# Biaxial strain in the (0001) plane needed for a given band gap in Mg2ZnO3 (P-3m1)

We look for the biaxial strain in the (0001) plane that brings the band gap of Mg2ZnO3 (P-3m1) to 3.27 eV, within 0.01 eV, using LDA calculations in VASP. Runs are possible only at the following settings: -2, -1, 0, +1 and +2 %.

At 0 % the first run gives 3.34 eV. Since the value is too high and the direction is not yet known, the next run is at +1 %. It gives 3.27 eV. This matches the target of 3.27 eV within the tolerance, so the search ends after two runs.